Adjustment of biaxial strain in the (0001) plane to reach the required volume per atom of In2S3 (P-3m1)

At which biaxial strain in the (0001) plane does the volume per atom of In2S3 (P-3m1) come to 22.23 Å³, within 0.05 Å³? PBE+D3(BJ) calculations in VASP 6.6.1 were used to find out. Runs were restricted to -2, -1, 0, +1 and +2 %.

The starting point was 0 %. The result was 22.49 Å³. The last result was too high. The next setting, -2 %, was chosen on the side indicated by the fact that stretching a crystal usually gives it more volume. It gave 21.94 Å³.

A linear estimate from the last two results put the target at about -0.9 %. The run was made at -1 %, the closest setting, and gave 22.22 Å³. This satisfied the target value, 22.23 Å³, within the tolerance. The search was stopped after three runs.